**Crystals with the cubic perovskite structure screened for a given lattice parameter a**

Among 12 crystals with the cubic perovskite structure, one with a lattice parameter a of 4.632 Å, within 0.050 Å, was sought. Each candidate was calculated in turn with PBE in VASP 6.6.1.

The candidates, with their mean atomic mass as already known:

| candidate | mean atomic mass (u) |
|---|---|
| ScSbSe3 | 80.73 |
| PtWS3 | 95.02 |
| PbZrO3 | 69.28 |
| NaTiBr3 | 62.11 |
| SrZrO3 | 45.37 |
| TmZnS3 | 66.10 |
| LiCrF3 | 23.19 |
| CsRuSi3 | 63.65 |
| TlRuS3 | 80.33 |
| ZrMoS3 | 56.67 |
| TlSnH3 | 65.22 |
| BaCaSe3 | 82.86 |

Among crystals with the cubic perovskite structure, earlier results had shown that the lattice parameter a was mostly larger where the mean atomic mass was higher. The candidates were picked with this in mind.

TmZnS3 came first and gave a lattice parameter a of 4.692 Å.

This was too high, so a crystal with a lower mean atomic mass came next: CsRuSi3, whose mean atomic mass was 63.65 u. It gave 4.808 Å.

Against the rule of thumb, CsRuSi3 took the result further from the target. The mean atomic mass was clearly not the only factor, and the search continued. Being too high, the result pointed to a lower mean atomic mass. ZrMoS3 (56.67 u) was calculated next and gave 4.633 Å.

The crystal sought had been found, after three runs.